Using PBEsol in VASP, I searched for the share of O replaced by P that gives CO2 (Ima2) a maximum gap near the Fermi level of 3.093 eV, within 0.200 eV. The available settings are 0, 4.17, 6.25 and 12.5 %, and I have no runs between them.

My first run is at 12.5 % and yields 2.271 eV.
The first run uses the setting at one end of the range and gives a value that is too low. Only settings on one side remain, so 4.17 % comes next. It gives 3.018 eV.
It meets the target of 3.093 eV within the tolerance, so I made no further runs.